# Screening crystals that contain beryllium by formation energy

The task is to identify which of 11 crystals that contain beryllium has a formation energy within 0.10 eV/atom of -1.22 eV/atom, calculating the formation energy with r2SCAN in VASP 6.6.1 for one candidate at a time.

Earlier calculations already provide the mean nearest-neighbour distance for each candidate. These values are:

```
candidate,structure,mean nearest-neighbour distance (Å)
BeSiAs2,I-42d,2.2850
ZnBePb2As4,P1,2.4059
BeCdGe2As4,I-4,2.3748
KNaBeF4,P6_3,1.7980
CaBe3O4,I-42m,1.7391
Be2SiGeAsP3,P1,2.2105
Lu2BeP2S,P-6m2,2.3582
BeS,wurtzite,2.1089
Be3InSb2P,P-6m2,2.3856
Zn2BeSeS2,P3m1,2.2418
NaBeBi,P6_3/mmc,2.7752
```

For crystals that contain beryllium, earlier results indicate that the formation energy is mostly higher where the mean nearest-neighbour distance is larger. The choice of candidates follows this trend.

1. For KNaBeF4, the first candidate, the formation energy comes out at -3.26 eV/atom.
2. That is too low, so a crystal with a larger mean nearest-neighbour distance comes next: Lu2BeP2S, with a mean nearest-neighbour distance of 2.3582 Å. It gives -1.19 eV/atom.

This crystal meets the target of -1.22 eV/atom, and the search stops here.